For CrPb2O5 (C2/m), I searched for the strain along [100] under uniaxial stress that gives a minimum direct gap of 3.04 eV within 0.01 eV, using HSE06 in the unnamed plane-wave code. The input structures are r2SCAN-relaxed. Only -0.8, 0, +0.8 and +1.6 % can be run, and nothing in between.

First run, at -0.8 %: 2.95 eV. Result of the first run is too low, and it was taken at the outermost setting. The search therefore continues on the only side left, with +0.8 %, giving 3.02 eV. A straight-line estimate through the last two runs gives about +1.26 %. Running the nearest setting, +1.6 %, yields 3.04 eV. This is on target: 3.04 eV at +1.6 %. Total: three runs.

All runs described above, in the order they were made:

<table>
<tr><th>strain (%)</th><th>minimum direct gap (eV)</th></tr>
<tr><td>-0.8</td><td>2.95</td></tr>
<tr><td>0.8</td><td>3.02</td></tr>
<tr><td>1.6</td><td>3.04</td></tr>
</table>